At which biaxial strain in the (001) plane does the mean nearest-neighbour distance of In4SbP3 (P-43m) come to 2.6248 Å, within 0.0006 Å? This question is addressed by GFN1-xTB calculations performed with tblite. The settings considered here are limited to 0, +0.8, +1.6 and +2.4 %.

Starting at 0 %, we obtain 2.6167 Å. The result to date is too low. It is established that stretching a crystal usually moves its atoms apart, so the search continues with +1.6 %, for which a value of 2.6247 Å is obtained. Agreement with 2.6248 Å is thus achieved within the tolerance, concluding the search after two runs.